To find which of 11 crystals of space group Cmc2_1 reaches a band gap of 4.377 eV within 0.200 eV, the candidates are calculated one after another with GPAW 26.7.0 at the r2SCAN level.

The table below lists the formation energy of each candidate, taken from earlier calculations.

```
candidate    formation energy (eV/atom)
RbKSe3                           −0.960
Al4CO4                           −2.496
BaSrCuP2                         −0.919
Mg2HgSe2S                        −1.099
Mg2ZnSe2S                        −1.313
Zn3SO2                           −1.379
Pd3PtSi4                         −0.549
Mg2CdSe2S                        −1.278
MgZnCdTeSe2                      −0.934
Y3ScO6                           −3.830
MgZn2TeSe2                       −0.945
```

The choice of candidates was guided by earlier results for crystals of space group Cmc2_1, in which a higher formation energy is mostly accompanied by a smaller band gap.

Calculated first, Pd3PtSi4 has a band gap of 0.000 eV. As the result falls short of the target, the search turns to a crystal with a lower formation energy, namely Y3ScO6 (−3.830 eV/atom), and obtains 4.282 eV. This value matches the target of 4.377 eV within the tolerance, so this crystal is the one sought.